### Searching crystals that contain selenium for a chosen longitudinal speed of sound

We searched 13 crystals that contain selenium for one with a longitudinal speed of sound of 3.416 km/s, within 0.080 km/s, computing the longitudinal speed of sound of each candidate in turn with PET-OMat-S+D3(BJ) in UPET 0.3.1. From earlier calculations, the candidates have the following values of volume per atom.

| candidate | structure | volume per atom (Å³) |
|---|---|---|
| MgZn3Be2Se6 | P31m | 20.979 |
| MgCd5SeS5 | Cm | 25.258 |
| Zn2BeSe2S | Imm2 | 19.504 |
| Mg5PbTe2Se4 | Cm | 29.227 |
| Zn4Te3Se | P3m1 | 26.826 |
| Hg2SeS | Pmc2_1 | 27.725 |
| Zn2TeSe | R3m | 25.423 |
| Hg4Te3Se | P-43m | 33.758 |
| Zn5Te3Se2 | I-4m2 | 25.932 |
| MgZn4Se4S | R3m | 22.607 |
| ZnAlInSe4 | I-4 | 24.955 |
| Zn2BeSeS2 | P3m1 | 18.616 |
| K8Se3S | Pm-3m | 35.800 |

Since crystals that contain selenium with a larger volume per atom have mostly shown a lower longitudinal speed of sound in earlier results, the candidates are chosen with this in mind.

The search began with Zn2BeSe2S, with a result of 5.057 km/s.

The value is above the target, and the next candidate therefore has a larger volume per atom. For Mg5PbTe2Se4, with 29.227 Å³, the result is 3.370 km/s.

That is close enough to the target, 3.416 km/s, and the search ends with this crystal after two runs.